## Screening crystals of space group R3c for a specified volume per atom

The task is to find, among 11 crystals of space group R3c, a crystal with a volume per atom of 11.71 Å³ within 0.07 Å³. We use rigid-ion Morse in LAMMPS and treat the candidates one by one.

For every candidate the mean atomic mass is already known. The table gives it.

```
candidate  mean atomic mass (u)
TiNiO3                       31
ZrZnO3                       41
MgTiO3                       24
MnSnO3                       44
NiSnO3                       45
TiMnO3                       30
TiZnO3                       32
ZrMnO3                       39
ScAlO3                       24
MgSnO3                       38
CoSnO3                       45
```

Earlier results for crystals of space group R3c show that those with a higher mean atomic mass mostly have a larger volume per atom. This guides the choice of candidates.

1. We begin with MgTiO3, which gives 10.29 Å³.
2. We are below the target and move to MgSnO3, whose mean atomic mass of 38 u is higher. This gives 11.23 Å³.
3. Since the result falls short of the target, the next candidate has a higher mean atomic mass. We take MnSnO3 (44 u) and find 11.81 Å³.
4. The value lies above the target. We therefore choose ZrZnO3, with a lower mean atomic mass of 41 u, and obtain 11.54 Å³.

After four runs, the search ends without a match. The results so far, together with the rule that guides the search, place the wanted crystal at a mean atomic mass between 41 u and 44 u, but none of the untried candidates falls in that range. The closest result belongs to MnSnO3, at 11.81 Å³.